The question here is at which biaxial strain in the (001) plane the strain normal to the plane of Ni3RuSi8 (Cmmm) comes within 0.1 % of 0.7 %. I answered it with MACE-MPA-0 calculations in MACE. My runs can be set up at -1, -0.5, +0.5 and +1 % and nowhere else.

I started at +1 %, which gives -1.3 %. So far the value is too low. Since a crystal that is stretched in a plane usually gets thinner across it, I moved to -0.5 %, which gives 0.7 %. That result lies close enough to the target of 0.7 %, and the search stops after two runs.